This problem asks for the share of Te replaced by S that brings the mean nearest-neighbour distance of SrTe (rock salt) to 3.25 Å, within 0.01 Å. Each run is a PBEsol+D3(BJ) calculation in GPAW 26.7.0. Only the settings 0, 25, 50, 75 and 100 % are available for the runs.

The first run, at 100 %, gives 2.95 Å. The first run, at the extreme setting, gave a value that was too low, which leaves only one direction open. The run at 50 % comes next and yields 3.12 Å.

The direction was correct but the step was insufficient. At 0 %, further along, the result is 3.25 Å. The result agrees with the target of 3.25 Å within the tolerance, so the search is complete after three runs.

The table below summarises every run described so far, arranged in the order of execution.

| share replaced (%) | mean nearest-neighbour distance (Å) |
|---|---|
| 100 | 2.95 |
| 50 | 3.12 |
| 0 | 3.25 |